Task: among 10 crystals that contain lithium, find one with a minimum direct gap of 3.1 eV (tolerance 0.1 eV). Method: HSE06@PBE, in GPAW, one candidate per run. The crystal structures were relaxed beforehand with PBEsol. Candidates and their known mean atomic mass:

```
candidate    structure  mean atomic mass (u)
CaLi2PbO4        I-42m                    41
LiNbS3            C2/m                    39
Cs2LiGaH4F2       C2/m                    38
Li2NbSbO6          R-3                    32
LiZn3SbO6         R-3c                    38
LiNbO3          P4/mbm                    30
LiYSe2            R-3m                    63
Li8GeO6            R-3                    15
Na2LiTlF6        Fm-3m                    37
Li2GePbS4          I-4                    53
```

In earlier results for crystals that contain lithium, the minimum direct gap is mostly smaller where the mean atomic mass is higher. This is used to select among the candidates.

Starting with Na2LiTlF6, the minimum direct gap comes out as 5.3 eV.

Since the last result is too high, the next candidate has a higher mean atomic mass: Li2GePbS4, at 53 u, giving 2.5 eV.

Too low, so a crystal with a lower mean atomic mass is next: CaLi2PbO4, with mean atomic mass 41 u. It gives 3.1 eV.

This meets the target of 3.1 eV, so the search ends with this crystal.